Looking through crystals of space group P4/mmm for the right density

I went looking among 10 crystals of space group P4/mmm for one with a density of 4.76 g/cm³ (tolerance 0.10 g/cm³), running the unnamed code with PBEsol on one candidate after another. For guidance I used the known mean atomic mass of each candidate, given in this table.

```
candidate  mean atomic mass (u)
Pb2TeSe                  155.24
Fe2PtRu                  101.96
PrBi2IO4                  93.72
SrTi3O6                   32.72
LaNdS2                    86.82
Ti2GeSnO6                 38.31
In2Co                     96.19
Al4GaCo5                  47.23
Fe4CoNi5                  57.58
Al4CuRh5                  68.60
```

Among crystals of space group P4/mmm, a higher mean atomic mass has mostly gone with a higher density in earlier results. I let that steer which candidate to try.

1. I started with Al4CuRh5, whose density came out at 8.76 g/cm³.
2. The result exceeded the target, and a candidate with a lower mean atomic mass was chosen, Ti2GeSnO6 at 38.31 u. This gave 5.49 g/cm³.
3. That was too high. I tried SrTi3O6 next, with a mean atomic mass of 32.72 u, which is lower, and found 4.80 g/cm³.

That makes this the crystal I was after, matching 4.76 g/cm³ closely enough.